Among 8 crystals of space group P-4m2, I searched for one with a minimum optical phonon frequency of 60 cm⁻¹, to within 1 cm⁻¹, calculating candidates one by one with PBEsol in VASP. Each candidate is listed with its mean atomic mass, known beforehand.

```
candidate,mean atomic mass (u)
CsKMgSe2,70.85
TlNiSb2,126.65
Si7Ge8Sn,56.02
LiIn3As2Se2,82.40
Al5GaAs6,54.51
Na2MgZnAs2,47.58
InBAs2,68.87
KIn3Sb2Te2,110.28
```

I rely on a trend seen in earlier results for crystals of space group P-4m2: those with a higher mean atomic mass mostly have a lower minimum optical phonon frequency. For LiIn3As2Se2, the first candidate, I get 43 cm⁻¹. Too low, so I move to a lower mean atomic mass and pick Si7Ge8Sn (56.02 u). The result is 41 cm⁻¹. Against the rule of thumb, Si7Ge8Sn takes the value further from the target. So the mean atomic mass is not the only factor, and the search continues. To bring the value up I go to a lower mean atomic mass: Na2MgZnAs2 at 47.58 u gives 99 cm⁻¹. Going by a straight line through the last two results, the target lies near a mean atomic mass of 53.26 u. The closest remaining candidate is Al5GaAs6, at 54.51 u, which gives 59 cm⁻¹. This is the crystal I was looking for.